The target is a mean nearest-neighbour distance of 2.514 Å for ZrHf2SiSe8 (Amm2), within 0.001 Å. The corresponding pressure is located by a sequence of PET-MAD-S 1.6+D3(BJ) calculations in UPET 0.3.1. Calculations can be carried out only at 0, 0.5, 1 and 1.5 GPa.

The search begins at 0 GPa, where the value is 2.522 Å. The current value is too high. It is known that pressure usually brings the atoms closer together. The search therefore moves to 1 GPa, which yields 2.514 Å. Since this is within the tolerance, the search terminates here, having required two runs.